Calculations with PBEsol in Quantum ESPRESSO 7.5 were used to find the pressure at which NbAlO4 (P2_1/c) attains a volume per atom of 9.19 Å³, within 0.02 Å³. Only the values 0, 3, 6 and 9 GPa can be sampled in the calculations.

Initially, a value of 9.10 Å³ was obtained at 9 GPa. Because pressure lowers the volume per atom, a value that is too low indicates on which side the next setting should lie. Accordingly, 6 GPa was tried, with a result of 9.20 Å³. The value agrees with the target of 9.19 Å³ within the tolerance, and the search was therefore stopped after two runs. By interpolation between the runs, a value of exactly 9.19 Å³ would be reached at about 6.30 GPa.